The aim here is a minimum direct gap of 3.12 eV for B2PN (P-4m2), to within 0.01 eV, by adjusting the biaxial strain in the (001) plane. Each trial is a calculation with GFN1-xTB in tblite 0.8.0. The calculations can only be carried out at a fixed set of settings, namely -1.5, -1, -0.5 and 0 %.

The search opens at −0.5 %, with a result of 3.20 eV. The value is above the target, but from one run we cannot yet tell which way the setting should change. A second run at −1 % gives 3.16 eV. Following a straight line through the latest two runs leads to roughly −1.50 %. At −1.5 %, the closest setting, the value is 3.12 eV. This is close enough to the target of 3.12 eV, so the search stops after three runs.